Using RPBE in GPAW, the minimum direct gap of 15 crystals that contain phosphorus is calculated one at a time until one comes to 0.563 eV, within 0.070 eV. We already have the volume per atom of each candidate from earlier calculations. I have listed them here:

```
candidate    structure  volume per atom (Å³)
Li3P          P6_3/mmc                 15.29
AlBP2             P3m1                 16.50
InP           wurtzite                 27.09
Ga3AsP2           Imm2                 22.71
AlGa2As2P         Imm2                 23.48
Al2InSbP2        I-4m2                 26.10
GaP               Pa-3                 20.04
InP        zinc blende                 27.09
Al2AsP             R3m                 22.67
Al3As2P           P3m1                 23.15
Ga2AsP           P-4m2                 23.19
Al5InP6           P3m1                 22.21
Al2AsP           P-4m2                 22.66
Ga2AsP             R3m                 23.20
GaP               R-3m                 22.00
```

Earlier results for crystals that contain phosphorus show that those with a larger volume per atom mostly have a smaller minimum direct gap, so I used that to guide the choice. I started with Al3As2P, which gave 1.968 eV. Too high, so the search moved to a larger volume per atom. The next candidate, InP (wurtzite) with 27.09 Å³, gave 0.498 eV. Since that is close enough to 0.563 eV, this crystal is the one the search was meant to find, and the search ends after two runs.